**What thickness of a film with (11-20) faces gives MgZnSeS (P3m1) the band gap we want?**

The question here is which thickness of a film with (11-20) faces brings the band gap of MgZnSeS (P3m1) to 3.1 eV, within 0.1 eV. We answer it with PBE calculations in GPAW 26.7.0. The possible settings are 4, 6.1, 8.1 and 10.1 Å. Runs at other values are not an option.

The first run, at 10.1 Å, gives 2.4 eV. The opening run sat at one end of the range of settings, and its value was too low. With only one direction left to explore, we move to 6.1 Å, which produces 2.7 eV.

That was a step the right way, but not a big enough one. At 4 Å, further along, the result is 3.1 eV. This is close enough to the target of 3.1 eV, and the search stops.